This section asks one question. What pressure gives ReMoSeS3 (P3m1) a lattice parameter a of 3.235 Å, within 0.004 Å? Runs with rev-vdW-DF2 in VASP settle it. The available settings are 0, 2, 4 and 6 GPa. No others can be used.

We start at 4 GPa. The result is 3.178 Å. The current result is too low. Because pressure usually shortens the lattice parameters, the search turned to 0 GPa, which gave 3.237 Å. This is close enough to the target of 3.235 Å. The search stops here. The runs suggest, by interpolation, that 3.235 Å is reached exactly at about 0.14 GPa.